We want the biaxial strain in the (0001) plane at which YAlO3 (R32) has a band gap of 4.501 eV, give or take 0.040 eV. The runs below use r2SCAN in GPAW 26.7.0. For this one, runs can be done at -2, -1, 0, +1 and +2 % and nowhere in between.

At +1 % the result is 4.692 eV.

Too high, but a single run doesn't show the trend. A second run at 0 % gives 4.886 eV.

The linear estimate through the last two runs is about +2.0 %. Running the nearest setting, +2 %, gives 4.498 eV.

The result is within the tolerance around the target, which ends the search after three runs.